Calculations with PBEsol in the unnamed plane-wave code are used to find a suitable biaxial strain in the (001) plane for Ba2HfS4 (I4/mmm). The target is a density of 5.355 g/cm³. The tolerance is 0.009 g/cm³. Runs are possible only at the following settings: -2.25, -1.5, -0.75 and 0 %.

A first calculation is made at 0 %. It returns 5.178 g/cm³. The value so far is too low. Since stretching a crystal usually lowers its density, the next setting is taken from the side this points to. That setting is -1.5 %. It gives 5.295 g/cm³. The last two results define a straight line. This line meets the target at about -2.27 %. The next run uses the nearest setting, -2.25 %, and gives 5.356 g/cm³. The target of 5.355 g/cm³ is met at -2.25 %, with 5.356 g/cm³.